### Biaxial strain in the (0001) plane as a control on the volume per atom of GaP (wurtzite)

We sought the biaxial strain in the (0001) plane at which the volume per atom of GaP (wurtzite) reached 21.52 Å³ to within 0.05 Å³, using PBEsol calculations in SIESTA 5.4.2. Only the settings 0, +1, +2 and +3 % were accessible to the calculations.

Starting at 0 %, we obtained 20.51 Å³. So far the value had been too low. As stretching a crystal usually gives it more volume, the search continued at +2 %, where the result was 21.19 Å³.

Following a straight line through the previous two runs to about +3.0 %, we ran at the nearest setting, +3 %, and obtained 21.53 Å³. The value was within the tolerance, which ended the search.